**The maximum atomic spin moment of FeNiB (Fmmm) as a function of biaxial strain in the (010) plane**

To pin down the biaxial strain in the (010) plane at which FeNiB (Fmmm) had a maximum atomic spin moment of 1.73 μB, within 0.01 μB, a series of WC runs was made in FLEUR. The calculations started from structures that had already been relaxed with PBE. Only a fixed set of settings was available for the simulations: -3, -2, -1 and 0 %.

The search began at 0 %, which gave 1.78 μB.

Since the first run, at one end of the settings, had landed too high, the remaining candidates all lay on one side of it. The calculation at -2 % followed and returned 1.67 μB.

According to a linear estimate from the last two points, the target lay at about -0.9 %. The run at -1 %, the nearest setting, gave 1.73 μB.

The value was within the tolerance of the target, which ended the search after three runs.